At which pressure does the volume per atom of ZrHf2SiO8 (Cm) reach 12.62 Å³, within 0.10 Å³? We answer this with PET-OMat-S calculations in UPET. The workflow accepts only 0, 2.5, 5, 7.5 and 10 GPa as settings, so the answer has to come from this list.

At 7.5 GPa, the first calculation yields 11.75 Å³. The current value is too low. Physics tells us that pressure lowers the volume per atom. On that basis we pick 5 GPa next and get 12.05 Å³. A straight line through the last two runs reaches the target at about 0.3 GPa. The nearest available setting is 0 GPa, which gives 12.99 Å³. From the last two runs, a linear estimate gives about 2.0 GPa. The nearest setting we can use is 2.5 GPa, and it gives 12.39 Å³. Between 0 GPa and 2.5 GPa there is no further setting to try, and neither result falls within the tolerance of the target. The best we have is 2.5 GPa, which gives 12.39 Å³. Interpolating linearly, 12.62 Å³ would lie at about 1.5 GPa.